Searching crystals of space group P4/nmm that contain nitrogen for a given volume per atom

Among 17 crystals of space group P4/nmm that contain nitrogen, we seek a volume per atom of 10.7 Å³, within 0.3 Å³. Each trial is one r2SCAN calculation in the unnamed plane-wave code.

Known beforehand is the mean atomic mass of every candidate:

```
candidate	mean atomic mass (u)
ZrInN2	59
Lu2BiN	143
TaAlN	74
ScHfN2	63
BaZrN2	64
CaNiBN	31
TaSeN	91
HfNbN	95
TiTaN	81
HfTaN	124
InAlN2	42
TiInN2	48
ZrRuN	69
LaNiBN	56
HfTiN2	64
ZrTaN	95
TaRuN	99
```

Earlier results for crystals of space group P4/nmm that contain nitrogen show that a higher mean atomic mass mostly goes with a larger volume per atom. This guides the choice.

The first candidate is HfNbN, with a volume per atom of 14.1 Å³.

This is too high, so a crystal with a lower mean atomic mass comes next: ZrInN2, with a mean atomic mass of 59 u. It gives 12.4 Å³.

Too high, so the next pick has a lower mean atomic mass: InAlN2, 42 u, giving 10.7 Å³.

This is the one looked for. It agrees with 10.7 Å³ within the tolerance.